Calculations at the PBEsol+D3 level in SIESTA 5.4.2 are used here to find at which pressure the lattice parameter c of Ga2TeSe (P-6m2) equals 15.594 Å, within 0.030 Å. The available settings are 0, 1, 2, 3 and 4 GPa, and runs at settings in between are not possible.

The search begins at 0 GPa, which gives 16.123 Å. So far the result is too high. It is known that pressure usually shortens the lattice parameters. Following this, the search moves to 1 GPa and obtains 15.844 Å. Next, 2 GPa is chosen as the setting nearest to 1.9 GPa, where a straight line through the last two runs meets the target. It gives 15.654 Å. Since the value moved the right way but fell short, 3 GPa is tried next, with a result of 15.491 Å. The search ends without a setting that meets the tolerance. Results for the neighbouring settings 2 GPa and 3 GPa bracket 15.594 Å, yet both miss it. Closest is 2 GPa, with 15.654 Å, and linear interpolation places the target near 2.4 GPa.